We look for the biaxial strain in the (001) plane at which HfSnSe2S2 (Cm) has a volume per atom of 25.2 Å³. A result within 0.1 Å³ of this counts as a match. All runs use PBEsol in VASP. We cannot choose any setting we like here. The only ones we can run are 0, +0.8, +1.6 and +2.4 %.

The first run, at 0 %, gives 24.3 Å³. Let us use what we know from physics. The current value is too low, and stretching a crystal usually gives it more volume. That points us toward +0.8 %, and the calculation gives 24.6 Å³.

The last two runs define a straight line, and that line reaches the target near +2.40 %. The closest setting on offer is +2.4 %. It gives 25.2 Å³. This is within the tolerance, so we stop. In total the search needed three runs.